# Matching a formation energy specification within crystals that contain tantalum

Using VASP with PBEsol, 14 crystals that contain tantalum are screened one at a time for a formation energy of −1.23 eV/atom, within 0.10 eV/atom. Listed below is the mean atomic mass of each candidate, known in advance.

| candidate | structure | mean atomic mass (u) |
|---|---|---|
| Ta5Mo | Cmmm | 166.78 |
| TaNb2CoRu8 | Cm | 102.85 |
| TaMoSi2Ge2 | C2/m | 79.72 |
| Zr3Ta2CN4 | Amm2 | 70.36 |
| TaW2MoP4 | Amm2 | 96.06 |
| Cs4NaTa2AgS8 | F222 | 80.05 |
| ZrHfTaSi | Pm | 119.69 |
| ZrTaNb2N4 | Pmm2 | 64.25 |
| Sr2ScTaO6 | P4/mmm | 49.71 |
| Ta3AlC2 | P6_3/mmc | 98.98 |
| TiTa3Ru2 | P4/mmm | 132.14 |
| Hf2Ta3O10 | C2/m | 70.65 |
| Ta2NbN3 | P-6 | 82.80 |
| Hf3Ti4TaSi8 | Pm | 70.79 |

Earlier results for crystals that contain tantalum show that those with a higher mean atomic mass mostly have a higher formation energy. This guides the choice of candidates. A first calculation for TaW2MoP4 returns −0.69 eV/atom. Next, TaMoSi2Ge2, picked for its lower mean atomic mass of 79.72 u because the last value was too high. It returns −0.37 eV/atom. The result for TaMoSi2Ge2 moved away from the target, against the rule of thumb, so mean atomic mass is not all that counts. The search continues. Next, ZrTaNb2N4, picked for its lower mean atomic mass of 64.25 u because the last value was too high. It returns −1.47 eV/atom. Linear estimate from the last two results: a mean atomic mass of about 67.63 u. The closest candidate left is Zr3Ta2CN4, at 70.36 u, which yields −1.20 eV/atom. Target of −1.23 eV/atom met. This crystal is the one the search was after.